Calculations with SevenNet-0 in SevenNet 0.13.0 are made, candidate by candidate, to find which of 14 crystals of space group Imm2 reaches a maximum zone-centre phonon frequency without LO shift of 297.32 cm⁻¹ within 20.00 cm⁻¹. Earlier calculations give the volume per atom of every candidate, as listed in the following table.

| candidate | volume per atom (Å³) |
|---|---|
| GaIn2As2P | 26.306 |
| HfTiMoN3 | 10.466 |
| VNiPt | 13.052 |
| BaRu2SnO6 | 13.271 |
| HfWSiGeO8 | 10.612 |
| YSc2In2N5 | 12.818 |
| Ga5As4P | 23.108 |
| TiTaNbN3 | 10.548 |
| Ti4MoCN4 | 9.758 |
| TaMoN2 | 10.800 |
| GeSb2Te3S | 30.857 |
| In5Sb2As3 | 32.255 |
| AlGaAuSb3 | 30.472 |
| Hf2Ti2NbN5 | 10.819 |

For crystals of space group Imm2, earlier results indicate that the maximum zone-centre phonon frequency without LO shift is mostly lower where the volume per atom is larger. Candidates are chosen accordingly.

Calculation of the first candidate, HfTiMoN3, yields 473.34 cm⁻¹. With the result too high, Ga5As4P is calculated next, as its volume per atom of 23.108 Å³ is larger. The value obtained is 326.62 cm⁻¹. From a straight line through the two most recent points, a volume per atom of about 25.633 Å³ is expected to meet the target. Among those left, GaIn2As2P (26.306 Å³) is nearest, and its result is 299.46 cm⁻¹. This crystal is therefore the one sought, and the search ends after three runs.